To answer at which strain along [0001] under uniaxial stress the volume per atom of CdHgSeS (R3m) reaches 28.207 Å³ within 0.009 Å³, runs with PBE in GPAW 26.7.0 are carried out. Only the settings -1.5, -1, -0.5 and 0 % were available for the runs.

The first run, at 0 %, gives 28.325 Å³.

It is known that stretching a crystal usually gives it more volume. With the present value too high, the next run therefore uses -1 %, which yields 28.209 Å³. Here the tolerance is met, and the search stops after two runs in total.